We look for the pressure at which the lattice parameter c of SnTeS (P3m1) equals 23.278 Å, allowing a tolerance of 0.070 Å. The answer comes from calculations with PBE+D3(BJ) in VASP. For this question, results exist at 0, 2, 4 and 6 GPa only.

The first run, at 6 GPa, gives 22.618 Å. Because pressure usually shortens the lattice parameters, a result that is too low tells us which side to search on. The next run uses 4 GPa and gives 22.888 Å.

Drawing a straight line through the last two points gives about 1.1 GPa for the target. The nearest setting we can use is 2 GPa. It gives 23.301 Å. The value is within the tolerance, which completes the search after three runs.